We search 12 crystals of space group P-43m for a lattice parameter a of 6.2198 Å, within 0.0500 Å. Each candidate is calculated in turn with OFR2 in VASP.

Each candidate is listed below with its known mean atomic mass.

```
candidate    mean atomic mass (u)
Si4Ge3C                      42.8
Cu3AsS4                      49.2
Cd4Te3Se                    113.9
InAu4Pd7                    137.3
Ti4PdPt3Ge4                  97.8
Si4GeC3                      27.6
Nb4Co4Si3Ge                  63.7
Zr4PdPt3Ge4                 112.3
Cd4TeSe3                    101.8
Nb4Co4SiGe3                  71.1
In7Au4Pd                    141.5
Hf4PdPt3Ge4                 141.3
```

Earlier work on crystals of space group P-43m shows a trend. A higher mean atomic mass mostly comes with a larger lattice parameter a. The next candidate is chosen with this in mind.

Cd4Te3Se is calculated first. It gives 6.3909 Å. Since the result is too high, Cd4TeSe3 comes next. Its mean atomic mass of 101.8 u is lower. The calculation gives 6.1896 Å. This meets the target of 6.2198 Å, so the search ends here.